The task is to find the pressure that gives Sr2RhO4 (I4/mmm) a lattice parameter c of 12.5796 Å. The result may differ from the target by 0.0200 Å. Each run uses MACE-MPA-0 in MACE 0.3.16. Calculations are available only at 0, 5, 10 and 20 GPa.

We begin with a run at 20 GPa. This gives 12.2501 Å.

The current value is too low. From physics, pressure usually shortens the lattice parameters. The search therefore moves to 5 GPa. This run gives 12.5829 Å.

The result falls inside the tolerance. The search is complete.

Between the runs, the value would be exactly 12.5796 Å at about 5.15 GPa, by interpolation.